# Finding the biaxial strain in the (0001) plane at which SiC (P6_3mc) has the strain normal to the plane we want

Here is the question. At which biaxial strain in the (0001) plane does the strain normal to the plane of SiC (P6_3mc) reach 0.6 %, within 0.1 %? We answer it with PBE+D3(BJ) calculations in SIESTA. Nothing between the listed points is computed. The available settings are -3, -1.5, +1.5 and +3 %.

At +3 %, the first run gives −0.5 %. Right now we are too low. From physics, a crystal that is stretched in a plane usually gets thinner across it. So the next run should use −1.5 %. That run gives 0.3 %.

Draw a straight line through the last two runs. It hits the target at about −3.2 %. The nearest setting we can use is −3 %, and it gives 0.6 %. This is close enough to 0.6 %. We are done, after three runs.